At which strain along [001] under uniaxial stress does the mean nearest-neighbour distance of In2AsP (P-4m2) come to 2.5745 Å, to within 0.0005 Å? Calculations with PBEsol in GPAW 26.7.0 are used to find out. Permitted settings for the runs: -2, -1, 0, +1 and +2 %.

Run 1 at 0 % gives 2.5719 Å. So far the value is too low. It is known that stretching a crystal usually moves its atoms apart. The next setting is therefore +1 %, which gives 2.5743 Å. The deviation from the target is within the tolerance, which ends the search.